Here the task is to find, among 13 crystals of two elements, a crystal whose cohesive energy is 5.57 eV/atom, with a tolerance of 0.10 eV/atom. Each candidate is calculated separately with PBEsol, running VASP 6.6.1. The geometries used here come from an earlier relaxation with r2SCAN+rVV10, which is a different method. Each candidate comes with a known mean atomic mass, given in this table.

| candidate | mean atomic mass (u) |
|---|---|
| SrO (P4/nmm) | 51.81 |
| ZnS (Cmcm) | 48.72 |
| MgC2 (rutile) | 16.11 |
| BN (P-6m2) | 12.41 |
| PbS (Cmcm) | 119.63 |
| BN (Fmm2) | 12.41 |
| CS2 (rutile) | 25.38 |
| CO2 (Pbcn) | 14.67 |
| CO2 (Cmce) | 14.67 |
| PbS (P4/nmm) | 119.63 |
| CO2 (rutile) | 14.67 |
| BN (P6_3/mmc) | 12.41 |
| BP (P6_3/mmc) | 20.89 |

I rely on a pattern seen earlier for crystals of two elements: those with a higher mean atomic mass mostly show a lower cohesive energy.

To begin, I calculate BN (Fmm2) and obtain a cohesive energy of 7.37 eV/atom.

That is too high, so I turn to a crystal with a higher mean atomic mass: SrO, at 51.81 u. It gives 5.13 eV/atom.

A straight line through the last two results puts the target at a mean atomic mass of about 44.07 u. Of the crystals left, ZnS comes nearest, at 48.72 u, and it gives 2.94 eV/atom.

The result for ZnS moved away from the target, against the rule of thumb, so the mean atomic mass is not all that matters. I carry on with the search. Since the value lies below the target, I choose a crystal with a lower mean atomic mass. This is CO2 (Cmce) (14.67 u), which gives 6.32 eV/atom.

A linear estimate from the last two runs gives a mean atomic mass of about 22.23 u. The closest candidate still available is BP, at 20.89 u, and it comes out at 5.25 eV/atom.

The result is too low. The next candidate should have a lower mean atomic mass, so I take MgC2, with 16.11 u, and obtain 5.60 eV/atom.

This is close enough to the target of 5.57 eV/atom, so I stop here with this crystal after six runs.